Among 9 crystals of space group P4/mmm that contain chlorine, the question is which has a mean nearest-neighbour distance of 2.828 Å, within 0.020 Å. To answer it, candidates are calculated in turn with PBE in GPAW 26.7.0.

Before the search begins, the mean atomic mass is already available for every candidate, as shown below.

| candidate | mean atomic mass (u) |
|---|---|
| VClF2 | 31 |
| K2WCl2F4 | 45 |
| Rb2WCl2F4 | 56 |
| Na2WCl2F4 | 42 |
| RbKCd2Cl6 | 56 |
| Cs2LiLaCl6 | 62 |
| Cs2WCl2F4 | 66 |
| CsSnBrCl2 | 80 |
| Rb2AgBiCl6 | 70 |

For crystals of space group P4/mmm that contain chlorine, previous results suggest a simple guide: where the mean atomic mass is higher, the mean nearest-neighbour distance is mostly larger as well. The candidates are picked with this in mind.

1. First calculated is Rb2WCl2F4, and the result is 2.486 Å.
2. That is too low, so the next candidate has a higher mean atomic mass: Rb2AgBiCl6, with 70 u. It gives 2.840 Å.

Rb2AgBiCl6 meets the target with 2.840 Å, after two runs.